# Reaching a chosen volume per atom in IrMoO5 (Amm2) by adjusting biaxial strain in the (001) plane

Calculations with PET-OMat-S in UPET are used to determine the biaxial strain in the (001) plane at which the volume per atom of IrMoO5 (Amm2) comes to 13.58 Å³, within a tolerance of 0.03 Å³. A run is possible at each of -1.6, -0.8, 0, +0.8 and +1.6 %, and these are the only settings we can use.

A first calculation at -0.8 % returns 13.21 Å³. The result up to this point is too low. It is known that stretching a crystal usually gives it more volume, so the setting has to be shifted accordingly, and with 0 % the calculation gives 13.38 Å³. If the last two results are joined by a straight line, the target falls at about +0.94 %. The closest setting on offer is +0.8 %, which gives 13.56 Å³. This meets the target of 13.58 Å³ within the tolerance, and so the search is finished.